# Value of the biaxial strain in the (010) plane for a chosen mean nearest-neighbour distance in Ca3MnO4 (C2/m)

At which biaxial strain in the (010) plane does the mean nearest-neighbour distance of Ca3MnO4 (C2/m) reach 2.314 Å, within 0.001 Å? Rigid-ion Morse calculations in LAMMPS answer this. Calculations are available only at the following settings: -0.5, 0, +0.5 and +1 %.

Starting at 0 %, the value comes out as 2.323 Å. The value so far is too high. Since stretching a crystal usually moves its atoms apart, the next run uses −0.5 %, which gives 2.315 Å. The target of 2.314 Å is thus met within the tolerance, and the search stops here.